# Setting the lattice parameter a of BaTe (rock salt) through adjustment of the pressure

The aim is to find the pressure at which the lattice parameter a of BaTe (rock salt) reaches 6.868 Å, to within 0.009 Å. This is answered with SCAN calculations in VASP 6.6.1. It should be borne in mind that the workflow permits runs at 0, 1, 2 and 3 GPa alone.

Starting at 0 GPa yields 7.052 Å. The value so far is too high. Since pressure usually shortens the lattice parameters, the next setting lies on the side this indicates, and 1 GPa gives 6.985 Å. A straight line through the last two runs reaches the target at about 2.7 GPa. The nearest available setting is 3 GPa, which gives 6.870 Å. The target is reached to within tolerance, and the search ends.